This search goes through 13 crystals that contain nickel to find one with a density of 8.643 g/cm³, within 0.300 g/cm³. Candidates are calculated one by one with PBE, using SIESTA. The mean atomic mass is known for all candidates and is given below.

\begin{tabular}{lr}
\hline
candidate & mean atomic mass (u) \\
\hline
La2Ni2I (P-6m2) & 104.4 \\
Li3Ni3CuO8 (R-3m) & 25.9 \\
HfNi2 (I4/mmm) & 98.6 \\
Zn4Ni3Ag (Cmmm) & 68.2 \\
NiPdSi4 (P4/mmm) & 46.2 \\
NiTc (P4/mmm) & 77.8 \\
Al3Ni5 (Cmmm) & 46.8 \\
Al3InNi2Cu2 (I4mm) & 55.0 \\
Co3NiSi8 (Cmmm) & 38.3 \\
TiNbAl4Ni2 (Pmm2) & 45.8 \\
Mg3CdNi2Te6 (Pm) & 89.0 \\
TaCoNiIr (Pmmm) & 122.7 \\
MnNiPtRu (Pmmm) & 102.4 \\
\hline
\end{tabular}

For crystals that contain nickel, earlier results give a useful rule: when the mean atomic mass is higher, the density is mostly higher too. The choice below follows this rule.

Candidate 1 is Li3Ni3CuO8, with a calculated density of 4.641 g/cm³.

Too low. Following the rule of thumb, we pick Al3InNi2Cu2, with a higher mean atomic mass of 55.0 u. The result is 6.722 g/cm³.

Linear estimate from the last two results: mean atomic mass about 81.9 u. The nearest remaining candidate, NiTc at 77.8 u, gives 10.290 g/cm³.

From the last two results, a straight line points to a mean atomic mass near 67.3 u. Zn4Ni3Ag is nearest among those left, with 68.2 u, and gives 8.665 g/cm³.

This matches the target of 8.643 g/cm³ within the tolerance, so this crystal is the one we are looking for.